Finding the biaxial strain in the (001) plane at which CrOsO6 (P4/mbm) reaches a given density

I looked for the biaxial strain in the (001) plane at which the density of CrOsO6 (P4/mbm) comes to 5.97 g/cm³, within 0.01 g/cm³, using PBEsol in SIESTA. The available settings for runs are -1, -0.5, 0, +0.5 and +1 %, and no others.

Run one, at 0 %: 6.02 g/cm³.

The value so far is too high. Since stretching a crystal usually lowers its density, the next run was +1 %, which gave 5.91 g/cm³.

A linear estimate through the last two runs gives about +0.45 %. +0.5 % is the nearest setting there, with 5.96 g/cm³.

This meets the target of 5.97 g/cm³ within the tolerance, and the search stops after three runs.

For reference, the full list of runs, oldest first:

| strain (%) | density (g/cm³) |
|---|---|
| 0 | 6.02 |
| 1 | 5.91 |
| 0.5 | 5.96 |